We look for the strain along [010] under uniaxial stress that brings the uniaxial stress of AuPdSn8 (C222) to -0.51 GPa (tolerance 0.10 GPa), calculating with PBEsol in the unnamed code. Settings available for runs: -1.6, -0.8, +0.8 and +1.6 %. Intermediate values are not covered.

The first run, at +0.8 %, gives 0.47 GPa. The value so far is too high. Since more stretching needs more tensile stress, the next setting is -0.8 %, which gives -0.53 GPa. With this result inside the tolerance, the search is complete. The runs suggest, by interpolation, that exactly -0.51 GPa lies at about -0.768 %.